This section describes a search over 10 crystals that contain tin. The target is an effective electron mass of 0.33 mₑ, with a tolerance of 0.01 mₑ, and each effective electron mass is computed with PBE in Quantum ESPRESSO, one candidate at a time. Structural relaxation was done beforehand with PBEsol.

We start from results that are already available. Earlier calculations give the following values of minimum direct gap for the candidates.

```
candidate          minimum direct gap (eV)
HfSnPb2O6 (I4mm)                     2.748
HfSnN2 (Ima2)                        1.677
GeSn3O8 (C2/m)                       0.984
ZnSnPbCl6 (P312)                     1.611
HfSnO4 (P-4m2)                       2.131
CdSnO3 (R32)                         0.691
SnSiO4 (I4_1/amd)                    2.326
TiSnC2 (P-4m2)                       1.524
Li8SnO6 (R-3)                        4.154
Hf2SiSnO8 (I-4m2)                    3.605
```

In crystals that contain tin, as earlier results show, the effective electron mass is mostly larger when the minimum direct gap is larger. This served as our guide in the search.

We start with SnSiO4, which gives 0.28 mₑ.

Too low, so we move to a larger minimum direct gap. The candidate HfSnPb2O6 has 2.748 eV and gives 0.32 mₑ.

This is within the tolerance of the target value, so this crystal is the one we wanted and no further candidates need to be checked.